Which strain along [010] under uniaxial stress yields the wanted band gap in Si2N2O (Cmc2_1)

The goal is the strain along [010] under uniaxial stress at which Si2N2O (Cmc2_1) has a band gap of 5.178 eV, to within 0.005 eV. Each run uses revPBE in GPAW 26.7.0. The geometries come from an earlier relaxation with PBEsol. Only 0, +1, +2 and +3 % are open to calculation.

At 0 %, the result is 5.279 eV. The value from the first run is too high. That run used an extreme setting, so every remaining setting lies on one side. We try +2 % next and get 5.222 eV. A straight line through the last two results points to +3.5 %. The nearest setting we can use is +3 %. It gives 5.179 eV. The target is 5.178 eV, and this result lies within the tolerance. We stop here.